We seek, among 13 crystals of four elements, a crystal whose density is 2.61 g/cm³, to within 0.30 g/cm³. Candidates are calculated one after another with PBEsol in VASP 6.6.1. The following table gives the known mean atomic mass of each candidate.

| candidate | structure | mean atomic mass (u) |
|---|---|---|
| CaMgSi2P4 | I-4 | 30.56 |
| MgZn2BeTe4 | P3m1 | 84.31 |
| ZrHfTa2Si4 | Pmm2 | 92.99 |
| CaFe2AsP | I4mm | 51.53 |
| SrSn2PbO6 | P-6m2 | 62.82 |
| Li5TiAs2N | P4/mmm | 27.38 |
| MgZn2HgO4 | Pm | 52.46 |
| ZnSn4Te4Se | R3m | 112.96 |
| AlB3PN3 | Cm | 16.55 |
| AlB2SbAs2 | P3m1 | 53.37 |
| TiAlWC | P-6m2 | 67.67 |
| Y3AlInN5 | Cm | 47.86 |
| YSc3Pt4Sb4 | P-43m | 124.26 |

Earlier work on crystals of four elements shows a common tendency. Those with the higher mean atomic mass mostly also have the higher density. The next candidate is chosen with this in mind.

For TiAlWC, the first candidate, the calculation yields 8.51 g/cm³.

Too high a result points to a crystal with a lower mean atomic mass. The choice is AlB3PN3, with 16.55 u. It yields 2.78 g/cm³.

This lies within the tolerance. This crystal is the one that was sought.